Picking one of the crystals that contain tantalum by its formation energy

Which of 13 crystals that contain tantalum has a formation energy of -3.515 eV/atom, within 0.100 eV/atom? We calculate the formation energy with LDA in SIESTA, one candidate at a time.

Earlier calculations give us a starting point: the mean nearest-neighbour distance of each candidate, shown in the table below.

| candidate | structure | mean nearest-neighbour distance (Å) |
|---|---|---|
| TaNbSiC | R3m | 2.2938 |
| TaCoAgRu | Pmmm | 2.6235 |
| TaReS4 | P-6m2 | 2.4079 |
| Sc2TaNbO8 | Immm | 1.9785 |
| TaSi | Cmmm | 2.5607 |
| TaNb2CN2 | P-6m2 | 2.2001 |
| Hf3Ta3Ge2C4 | P3m1 | 2.1375 |
| TaMo | P4/nmm | 2.7306 |
| Ba3SrTa2O9 | P-3m1 | 2.1622 |
| TaSnPbC | P3m1 | 2.3544 |
| Ti7TaC4 | R3m | 2.0784 |
| BaCaScTaO6 | F-43m | 2.1464 |
| TaVN2 | P3m1 | 1.8869 |

Earlier results show that, for crystals that contain tantalum, the formation energy is mostly higher where the mean nearest-neighbour distance is larger. This is the rule we use to pick candidates.

Starting with TaMo, we find a formation energy of -0.144 eV/atom. The value lies above the target, so we turn to BaCaScTaO6, whose mean nearest-neighbour distance of 2.1464 Å is smaller. It comes out at -3.666 eV/atom. Drawing a straight line through the last two results, we expect the target near a mean nearest-neighbour distance of 2.1714 Å. The closest remaining candidate is Ba3SrTa2O9, at 2.1622 Å, which gives -3.513 eV/atom. With that, this crystal meets the target of -3.515 eV/atom, and no further candidates need checking.